The minimum direct gap of crystals of space group Imm2 and the search for a match

Which of 10 crystals of space group Imm2 comes to a minimum direct gap of 2.2 eV, within 0.1 eV, is found by calculating the candidates one after another with PBE in CP2K. These calculations start from structures that had already been relaxed, using PBEsol rather than the method applied here.

The mean atomic mass needs no new calculation, since it is known for every candidate. Here it is.

| candidate | mean atomic mass (u) |
|---|---|
| HfSiGeSnO8 | 44 |
| Si3Ge3N8 | 30 |
| AlGa4In2N7 | 45 |
| MgZn2Te2Se | 82 |
| SiGeSnCO8 | 30 |
| YScInN3 | 48 |
| Mg2Cd2SiGeO8 | 36 |
| Sn2Pb4Bi2O13 | 81 |
| AlGa4In2P7 | 54 |
| AlGa4In2As7 | 76 |

Among crystals of space group Imm2, a higher mean atomic mass has mostly gone together with a smaller minimum direct gap in earlier results, and the search makes use of this. The first candidate is MgZn2Te2Se, whose minimum direct gap comes out at 1.2 eV. To bring the value up toward the target, we take AlGa4In2N7, with a lower mean atomic mass of 45 u. Its result is 0.9 eV. With AlGa4In2N7, the value went the wrong way despite the rule of thumb. Clearly the mean atomic mass is not the only factor, and the search continues. To bring the value up toward the target, we take Si3Ge3N8, with a lower mean atomic mass of 30 u. Its result is 2.2 eV. This result is within the tolerance, and so this crystal is the answer to the search.